Selecting among crystals that contain vanadium by minimum direct gap

Among 9 crystals that contain vanadium, we want the one whose minimum direct gap lies within 0.1 eV of 1.1 eV. We calculate the minimum direct gap for one candidate at a time with PBEsol, using VASP. The mean nearest-neighbour distances of the candidates, known from earlier calculations, are as follows:

```
candidate	structure	mean nearest-neighbour distance (Å)
K2VAgSe4	Fddd	2.59
VInO4	P-42_1m	1.87
BiVO4	I4_1/amd	1.83
VAuO3	R-3	1.88
KV2HO6	R3	1.72
K6NbVSe8	R3	2.69
CaVAsO6	Cm	1.77
VGaO4	C2/m	1.78
ScV2GaO8	P-1	1.81
```

Earlier results for crystals that contain vanadium show that those with a larger mean nearest-neighbour distance mostly have a smaller minimum direct gap. We use this to guide the choice of the next candidate.

The calculation for VAuO3, our first candidate, returns 0.4 eV.

That is below the target, so the next candidate should have a smaller mean nearest-neighbour distance: KV2HO6, whose mean nearest-neighbour distance is 1.72 Å. It gives 2.2 eV.

To bring the value down toward the target, we try a larger mean nearest-neighbour distance. VInO4, at 1.87 Å, gives 1.1 eV.

This is close enough to the target, and the search among the candidates ends here after three runs.